**Al2InN3 (Cmc2_1): search over strain along [001] under uniaxial stress for a target uniaxial stress**

Calculations with PET-OMat-S in UPET were used to find the strain along [001] under uniaxial stress that brought the uniaxial stress of Al2InN3 (Cmc2_1) to -3.4 GPa, within 0.3 GPa. Settings available for the runs: -1.5, -0.75, +0.75 and +1.5 %. Nothing in between could be run.

The first run, at -0.75 %, gave -1.7 GPa. Result too high. Because more stretching needs more tensile stress, the search moved to -1.5 %, which returned -3.3 GPa. The search ended here, since the result was inside the tolerance. Total: two runs.